The aim was to find the biaxial strain in the (0001) plane at which the effective hole mass of Ga4Se3S (P3m1) reached 0.301 mₑ, within 0.005 mₑ. This was determined by calculations with PBE+D3(BJ) in GPAW. Only the settings -2, -1, 0, +1 and +2 % were open to calculation.

The run at 0 % came first and gave 0.255 mₑ. Because the value was too low and the direction of change was not yet known, -1 % was tried next, with a result of 0.281 mₑ. A linear estimate from the last two runs gave about -1.8 %, and the calculation was therefore made at -2 %, the nearest setting, yielding 0.304 mₑ. This lay within the tolerance, and no further settings were tried.